For MoS2 (P6_3/mmc), we look for the biaxial strain in the (0001) plane at which the mean nearest-neighbour distance comes to 2.389 Å, allowing a deviation of 0.001 Å. Each run uses PBE+D3(BJ) in GPAW 26.7.0. Calculations are available only at the following settings: -2.4, -1.6, -0.8 and 0 %.

The first run, at -0.8 %, gives 2.394 Å.

The value so far is too high. Because stretching a crystal usually moves its atoms apart, the next setting should lie on the side this indicates, so we try -2.4 %. It gives 2.384 Å.

A straight line through the last two runs reaches the target at about -1.60 %. The nearest available setting is -1.6 %, which gives 2.389 Å.

That value lies close enough to the target of 2.389 Å, and the search stops after three runs.